The aim is to find, among 14 crystals of space group R-3m, a crystal with a volume per atom of 26.49 Å³, allowing 0.60 Å³. Calculations with PET-OMAD-S+D3(BJ) in UPET are done for one candidate after another.

For every candidate, the mean atomic mass is known in advance and is given in the following table.

| candidate | mean atomic mass (u) |
|---|---|
| ZnSnN2 | 53.0 |
| YScAl2N4 | 30.5 |
| Bi2Se3 | 131.0 |
| ZrRuN2 | 55.1 |
| YScGa2N4 | 41.2 |
| Sc6GaN7 | 31.3 |
| Mg6ZnO7 | 23.1 |
| Sc3In2N5 | 43.5 |
| MgHfN2 | 57.7 |
| As2Te2Se | 96.8 |
| Sc5Al2N7 | 26.9 |
| YScIn2N4 | 52.4 |
| MgTiN2 | 25.0 |
| ScAl2GaN4 | 28.1 |

Earlier results give a useful pointer here: among crystals of space group R-3m, those with a higher mean atomic mass tend, in most cases, to have a larger volume per atom as well. The search starts with MgHfN2, whose volume per atom is found to be 10.80 Å³. As the value is too low, the next candidate should have a higher mean atomic mass. For Bi2Se3, with 131.0 u, the calculation gives 26.57 Å³. That crystal meets the target within the tolerance, so the search concludes here, having taken two runs.